### Matching a target effective hole mass within crystals that contain bromine

The target is an effective hole mass of 0.680 mₑ, within 0.070 mₑ, among 10 crystals that contain bromine. We evaluate the candidates singly with PBEsol in VASP 6.6.1.

The table below lists the minimum direct gap of every candidate from earlier calculations.

```
candidate     structure  minimum direct gap (eV)
Cs4Br3Cl          Im-3m                    4.543
CsAuBr2Cl            Cm                    0.346
Ca3BBr3N2           R32                    3.324
TlBiBr4            Cmmm                    1.187
CuAgBr2             R3m                    0.347
K2SeI3Br3           R3m                    1.161
NaIBr2O2           Cmcm                    2.055
KMgHBr2            Pmmm                    4.260
Sr2PBr             R-3m                    1.500
Cs2Ge2Br3Cl3       P4mm                    0.468
```

Earlier work on crystals that contain bromine shows the effective hole mass mostly rising together with the minimum direct gap, so candidates with a larger minimum direct gap are expected to have a larger effective hole mass.

1. CsAuBr2Cl comes first and gives 0.107 mₑ.
2. The result falls short of the target. We therefore pick Sr2PBr, whose minimum direct gap is larger at 1.500 eV, and obtain 0.673 mₑ.

With this result the search finds its crystal and stops after two runs.